The task is to find the biaxial strain in the (001) plane at which the density of WMo (Cmme) reaches 14.377 g/cm³, within 0.006 g/cm³. Each run is a SevenNet-0 calculation in SevenNet. Calculations can be performed at -1.6, -0.8, 0, +0.8 and +1.6 % only.

The first run, at 0 %, gives 14.402 g/cm³.

+0.8 % is chosen next because the value is too high and stretching a crystal usually lowers its density. The calculation returns 14.377 g/cm³.

That lies within the tolerance, which ends the search.